In this search, the setting that changes is the biaxial strain in the (110) plane, and the goal is a density of 5.278 g/cm³ for MgZnGa4O8 (F-43m), within 0.020 g/cm³. All runs use SevenNet-l3i5 in SevenNet. Only the following settings can be computed: -2.4, -1.2, 0, +1.2 and +2.4 %.

The search opens at 0 %, with a result of 5.454 g/cm³. The value so far is too high. Since stretching a crystal usually lowers its density, the next setting to try is +1.2 %, on the side this points to. It gives 5.373 g/cm³. If the result changed in a straight line, the target would lie at about +2.6 %. The run at +2.4 %, the nearest available setting, gives 5.292 g/cm³. This run, at +2.4 %, gives 5.292 g/cm³ and meets the target. In all, three runs were needed.